Here 8 films that contain gallium are searched for a minimum direct gap of 1.46 eV, within 0.04 eV. PBE runs in VASP take them one after another.

Known from earlier calculations, the mean nearest-neighbour distance values of the candidates are as follows.

| candidate | crystal structure | film | mean nearest-neighbour distance (Å) |
|---|---|---|---|
| GaIn3Sb4(010) | Cm | 9.2 Å | 2.7777 |
| Al2GaAs2P(100) | Imm2 | 8.0 Å | 2.3939 |
| AlGa4As5(11-20) | R3m | 6.1 Å | 2.4753 |
| Ga2InP3(110) | Cmc2_1 | 7.8 Å | 2.3665 |
| GaAuTe2(11-20) | R3m | 6.8 Å | 2.6371 |
| Ga5SbAs2P2(11-20) | R3m | 6.1 Å | 2.4348 |
| GaInBiAs(11-20) | R3m | 4.5 Å | 2.5772 |
| Ga2PN(11-20) | R3m | 7.1 Å | 2.0303 |

The choice rests on earlier results for films that contain gallium. There, the minimum direct gap is mostly smaller where the mean nearest-neighbour distance is larger. A first run on Ga2InP3(110) returns a minimum direct gap of 1.82 eV. Above target, so AlGa4As5(11-20) is chosen for its larger mean nearest-neighbour distance of 2.4753 Å. It yields 0.61 eV. The last two points suggest, on a straight line, a mean nearest-neighbour distance of about 2.3989 Å. With 2.3939 Å, Al2GaAs2P(100) is the closest remaining choice, giving 1.47 eV. That matches 1.46 eV within the tolerance, so this is the crystal.